Which of 13 crystals that contain tantalum has a reflectance at 589 nm of 58 %, within 2 %? To answer this, candidates are calculated one after another using PBEsol in VASP.

Earlier calculations give the following values of band gap for the candidates.

| candidate | structure | band gap (eV) |
|---|---|---|
| Sr2TaAlO6 | Fm-3m | 3.59 |
| TaAg3 | P4/mmm | 0.00 |
| TaRuPb2O6 | P4/mmm | 0.00 |
| Ta2PdO6 | Cmmm | 0.00 |
| LaTaSn2O6 | Fm-3m | 1.18 |
| Ba2TaBiO6 | C2/m | 2.38 |
| TaNbRh6 | P4/mmm | 0.00 |
| TaTlF8 | Amm2 | 1.59 |
| TaNbIn2O8 | P2 | 3.35 |
| TaAlSn2O6 | Fm-3m | 1.78 |
| Ta2PdO6 | P4_2/mnm | 0.00 |
| TaNbAl2O8 | P2 | 3.31 |
| Y2TaNbO8 | P2 | 3.55 |

The choice is guided by earlier results for crystals that contain tantalum, in which a larger band gap usually accompanies a lower reflectance at 589 nm. Y2TaNbO8 is taken first, and its reflectance at 589 nm is 17 %. With the value below the target, a candidate with a smaller band gap is needed, and TaAg3 (0.00 eV) gives 59 %. With this the search is complete after two runs: this is the crystal required.